This search looked for the strain along [001] under uniaxial stress that brought the density of PdPtSiGe (Pm) to 10.785 g/cm³, with a tolerance of 0.008 g/cm³, using r2SCAN in VASP 6.6.1. Calculations could be carried out only at -3.6, -2.4, -1.2 and 0 %.

A first calculation was made at 0 %. The result was 10.675 g/cm³.

Because stretching a crystal usually lowers its density, a result that was too low indicated which side to search next. The workflow ran -1.2 % and obtained 10.720 g/cm³.

A linear estimate from the last two runs put the target at about -2.9 %, so the next run was made at the nearest available setting, -2.4 %. It gave 10.761 g/cm³.

From the last two runs, a linear estimate placed the target near -3.1 %. The nearest available setting, -3.6 %, gave 10.802 g/cm³.

The target of 10.785 g/cm³ fell between the results of -3.6 % and -2.4 %, two neighbouring settings, and neither result was within the tolerance. The search therefore ended without a match. Of the two, -3.6 % came closest, with 10.802 g/cm³. Interpolating linearly between the two results gave an estimate of about -3.1 % for the target.